We want to find the biaxial strain in the (100) plane at which ZrHfGe2O8 (P2) has a minimum direct gap of 3.042 eV, to within 0.006 eV, using PBE calculations in SIESTA. Calculations are available only at the following settings: -1, -0.5, 0, +0.5 and +1 %.

Starting at -0.5 %, the result is 3.061 eV. Being above the target, this result calls for a second run to find the trend. At -1 % we obtain 3.085 eV. A straight line through the last two runs reaches the target at about -0.10 %. The nearest available setting is 0 %, which gives 3.031 eV. No available setting reaches the target of 3.042 eV within the tolerance. The neighbouring settings -0.5 % and 0 % give results on either side of the target, but both fall outside it. The closest is 0 %, with 3.031 eV. A straight line between the two results would reach the target at about -0.18 %.